Our aim is a crystal with a maximum atomic spin moment of 0.85 μB, within 0.10 μB, among 15 films that contain nickel. We calculate candidates one after the other with PBE in Quantum ESPRESSO. The following table collects the density of states near the Fermi level of the candidates from earlier calculations.

```
candidate,crystal structure,film,DOS within 0.2 eV of the Fermi level (states/eV per atom)
MnNi2Si(110),–,"8 Å, Mn at the surface",0.608
Co2Ni5(110),–,"9 Å, Co at the surface",1.479
Fe3Co2Ni(010),Cmmm,11.7 Å,0.956
NiAg(11-20),WC type,6.8 Å,1.190
MnFeNi2(100),I-4m2,5.3 Å,1.027
GaNi3(111),Cu3Au type,8.3 Å,1.000
MnNiAs(110),half-Heusler,8.0 Å,0.408
CoNiF4(010),Cmmm,6.7 Å,0.675
FeCo2Ni2(110),I4/mmm,7.0 Å,1.228
Ni5Pd2(110),–,"9 Å, Pd at the surface",1.627
FeCo2Ni2Pd(001),–,"12 Å, Pd at the surface",1.065
MnNiSb(110),half-Heusler,10.4 Å,0.369
Ni3Pd(111),Cu3Au type,6.3 Å,1.973
CoNiPt2(110),Pmmm,6.5 Å,1.339
Ni2Rh3(100),C2/m,11.3 Å,1.907
```

The choice follows a trend from earlier results for films that contain nickel: where the density of states near the Fermi level is higher, the maximum atomic spin moment is mostly smaller.

For FeCo2Ni2Pd(001), the first candidate, we get 2.76 μB.

To bring the value down, we take Ni2Rh3(100), a crystal with a higher density of states near the Fermi level of 1.907 states/eV per atom. The result is 0.57 μB.

By linear estimate from the last two results, the target lies near a density of states near the Fermi level of 1.799 states/eV per atom. The closest remaining candidate, Ni5Pd2(110) at 1.627 states/eV per atom, gives 0.81 μB.

The result identifies this crystal as the one sought, which completes the search.